**Control of the mean nearest-neighbour distance of Ti5Ge3 (P6_3/mcm) by biaxial strain in the (11-20) plane**

The aim was to find the biaxial strain in the (11-20) plane that brings the mean nearest-neighbour distance of Ti5Ge3 (P6_3/mcm) to 2.5276 Å, within 0.0020 Å. The calculations used PBEsol in GPAW 26.7.0. No setting other than -3, -2, -1 and 0 % is accessible to the calculations.

We started at -1 % and obtained 2.5547 Å. So far the result is too high. It is known that stretching a crystal usually moves its atoms apart. The search therefore moves to -2 %. There the value is 2.5408 Å. A straight line through the last two runs reaches the target at about -2.9 %. The nearest available setting is -3 %, which gave 2.5274 Å. This meets the tolerance. In total, the search required three runs.